There are 13 crystals that contain germanium to choose from, and the goal is a maximum zone-centre phonon frequency without LO shift of 2726.10 cm⁻¹ within 20.00 cm⁻¹. Candidates are calculated in turn with SevenNet-l3i5 in SevenNet.

For each candidate, the mean nearest-neighbour distance from earlier calculations is as follows.

\begin{tabular}{lr}
\hline
candidate & mean nearest-neighbour distance (Å) \\
\hline
HgGeO3 (R32) & 2.016 \\
BaZr2GeO6 (Pmm2) & 2.139 \\
SiGe2Pb (P-4m2) & 2.527 \\
GeSeO (P2\_13) & 2.223 \\
Cd2GeSnO6 (R3) & 2.013 \\
CdGeH2O4 (Pm) & 1.414 \\
MgZn3GeO6 (R3m) & 1.982 \\
NiRu5Si3Ge3 (Imm2) & 2.550 \\
HgGeSnO (R3m) & 2.279 \\
ZnCr4GeC2 (P-6m2) & 2.135 \\
VFeNiGe (F-43m) & 2.492 \\
NiPt7Si4Ge4 (Pm) & 2.443 \\
CoNiSiGe (P2\_1/m) & 2.301 \\
\hline
\end{tabular}

The choice follows a trend seen in earlier results for crystals that contain germanium: those with a larger mean nearest-neighbour distance mostly have a lower maximum zone-centre phonon frequency without LO shift.

I started with GeSeO and got a maximum zone-centre phonon frequency without LO shift of 306.81 cm⁻¹.

The last result lies below the target. Going to a smaller mean nearest-neighbour distance, the choice is CdGeH2O4 with 1.414 Å, giving 2739.03 cm⁻¹.

This is close enough to 2726.10 cm⁻¹, and the search ends here after two runs.